For ZnCdTeSe (Pmm2), the mean nearest-neighbour distance is to be brought to 2.5625 Å, within 0.0007 Å, by choice of biaxial strain in the (100) plane. Each run is a calculation with SevenNet-l3i5+D3(BJ) in SevenNet. The calculations are restricted to the settings -2.4, -1.6, -0.8 and 0 %.

First run: 0 %, result 2.5716 Å. The last result is too high, and stretching a crystal usually moves its atoms apart. Accordingly, -0.8 % is tried next. It yields 2.5667 Å. A straight line through the last two runs reaches the target at about -1.49 %. The nearest available setting is -1.6 %, which gives 2.5624 Å. The result lies within the tolerance, and the search stops here, after three runs.